We seek the share of Rh replaced by Ni for which the calculated density of Rh (fcc) equals 10.652 g/cm³ within 0.200 g/cm³. All runs use PBE in VASP. Runs can be carried out at 0, 25, 50, 75 and 100 %, and at no other setting.

Starting at 25 %, the calculation gives 11.349 g/cm³.

With the value above the target and no trend yet known, the next run is at 75 %. It yields 9.778 g/cm³.

From a linear estimate based on the last two runs, the target should be reached at roughly 47 %. The nearest available setting is 50 %, so the next run is made there. It gives 10.709 g/cm³.

This meets the target of 10.652 g/cm³ within the tolerance. The search is complete.